Which thickness of a film with (10-10) faces puts the density of states near the Fermi level of ScHfSi (P6_3/mmc) at 1.07 states/eV per atom, allowing 0.02 states/eV per atom either way? Runs with PBEsol in Quantum ESPRESSO provide the answer. The calculations could be run only at 4, 8.1, 12.1 and 16.1 Å.

We start at 4 Å. The result is 1.56 states/eV per atom. Starting at one end of the range gave a value above the target. The search can now only go in one direction. It continues with 8.1 Å. The result there is 1.07 states/eV per atom. The value falls within the tolerance. With two runs, the search is complete.